The question here is at which pressure the lattice parameter a of Na4SiGeO6 (Cm) reaches 6.1115 Å, within 0.0100 Å. Calculations with PBE in Quantum ESPRESSO are used to answer it. Runs are possible at 0, 3, 6 and 9 GPa and at no other setting.

Starting at 0 GPa, the calculation gives 6.2497 Å. With the result too high, the choice of the next setting follows from the fact that pressure usually shortens the lattice parameters. Running 6 GPa gives 6.0798 Å. The target lies between the results at 0 GPa and 6 GPa, so the next run is at 3 GPa, between them. It gives 6.1536 Å. Between 3 GPa and 6 GPa, two adjacent settings, the result passes through 6.1115 Å, yet neither setting lands within the tolerance. The closest result is 6.0798 Å, from 6 GPa. A linear estimate places 6.1115 Å at roughly 4.7 GPa.